The net spin moment per atom of BiFeO3 (R3c) is to be brought to 0.667 μB, within 0.006 μB, by adjusting the biaxial strain in the (0001) plane. Each run is a PBE calculation in VASP. The settings open to calculation are restricted to -4.5, -3, -1.5 and 0 %.

The initial run is made at 0 % and gives 0.781 μB. At the extreme setting used first, the value was too high. This leaves only the settings on one side to be tried. The run at -1.5 % gives 0.733 μB. The straight line through the two most recent results meets the target at about -3.6 %. The nearest possible setting is -3 %, and it gives 0.670 μB. With 0.670 μB at -3 %, the result is within tolerance, and the search ends after three runs.